Which of 14 crystals that contain antimony reaches a minimum direct gap of 0.59 eV, to within 0.03 eV? Candidates are calculated in turn with r2SCAN in VASP 6.6.1. Structural relaxation preceded these calculations and used PBE+D3(BJ). The search can draw on the mean atomic mass, which is known for every candidate:

```
candidate         mean atomic mass (u)
BiSbTe3 (R3m)                      143
BiSb3Te6 (R3m)                     134
Sb4Te3S3 (R3m)                      97
CuSbSe2 (Pnma)                      86
BiSbS3 (C2/m)                       85
SbSeS (C2/m)                        78
InSbSe3 (R3m)                       95
SbAsSe3 (R3m)                       87
BiSbSe3 (P2_1/m)                   114
BiSbSe3 (R3m)                      114
Sb2S3 (P-3m1)                       68
InSb3S6 (R3m)                       67
BiSbTe2Se (Cm)                     133
Sb2Se3 (C2/m)                       96
```

The choice is guided by earlier results for crystals that contain antimony: in these, a higher mean atomic mass mostly comes with a smaller minimum direct gap.

1. The first candidate is BiSbTe2Se, with a minimum direct gap of 0.17 eV.
2. The value is too low, which points to a lower mean atomic mass. The next candidate, Sb4Te3S3 at 97 u, gives 0.27 eV.
3. With the result below the target, the search moves to a lower mean atomic mass and takes Sb2S3 (68 u), which gives 0.51 eV.
4. The next candidate, InSb3S6, has a lower mean atomic mass of 67 u, chosen because the last result was too low. Its result is 0.58 eV.

This is the crystal that matches 0.59 eV, found after four runs.